Finding a crystal with a chosen longitudinal speed of sound among crystals that contain strontium

The aim is to find which of 12 crystals that contain strontium has a longitudinal speed of sound of 5.67 km/s to within 0.20 km/s. Candidates are taken one at a time and calculated with MACE-MPA-0 in MACE 0.3.16. The mean atomic mass is known beforehand for all candidates and is given in the following table.

| candidate | structure | mean atomic mass (u) |
|---|---|---|
| SrAu2SnO4 | P-3m1 | 83 |
| KSrZrNbO6 | P4/nmm | 41 |
| KSrNbPO6 | F-43m | 35 |
| Sr2ZrHfO6 | P4mm | 54 |
| K5Sr2As3 | I4/mmm | 60 |
| KSrIn3P4 | P-43m | 66 |
| SrCdAg4O4 | C2 | 70 |
| Sr2TiOsS6 | I4/m | 61 |
| BaSrTiSnO6 | Pmmm | 49 |
| Sr2HfRuO6 | C2/m | 55 |
| BaSr2Ta3O9 | Cmmm | 67 |
| SrCa2BiP | P4/mmm | 82 |

In crystals that contain strontium, as earlier results show, the longitudinal speed of sound mostly decreases as the mean atomic mass becomes higher. This served as our guide in the search.

We start with K5Sr2As3, which gives 3.42 km/s.

Since the value is too low, the next choice is KSrZrNbO6, with a lower mean atomic mass of 41 u. Its result is 7.35 km/s.

The next candidate is chosen with a straight line through the last two results, which meets the target at a mean atomic mass of about 49 u. This is closest to BaSrTiSnO6 (49 u), which gives 6.64 km/s.

Too high, so we move to a higher mean atomic mass. The candidate Sr2HfRuO6 has 55 u and gives 5.75 km/s.

That matches the target of 5.67 km/s, and the search stops after four runs.